Using CHGNet 0.3.0 in the chgnet package, the volume per atom of SiGe5N8 (Pm) is calculated at several values of the biaxial strain in the (001) plane until it comes to 12.64 Å³, within 0.02 Å³. The calculations are limited to -2.4, -1.2, 0, +1.2 and +2.4 %, and no other settings are possible.

At 0 % the result is 12.39 Å³.

So far the result is too low. From physics we know that stretching a crystal usually gives it more volume. Following that, the next run is at +2.4 %, which gives 12.63 Å³.

This is within the tolerance, so the search stops here.